For Ta4CrC5 (R-3m), we are looking for the biaxial strain in the (10-10) plane that gives a density of 13.41 g/cm³ within 0.01 g/cm³. Each run is a PBEsol calculation in VASP. For now, the set of settings we can run is limited to -1.5, -1, -0.5 and 0 %.

At -1.5 %, the starting point, the result is 13.50 g/cm³. So far the result is too high. Since stretching a crystal usually lowers its density, we moved to -0.5 % next, and that gave 13.32 g/cm³. Following a straight line through the last two runs, the target should be near -1.00 %. At -1 %, the nearest setting available, we get 13.41 g/cm³. That result falls inside the tolerance, which completes the search.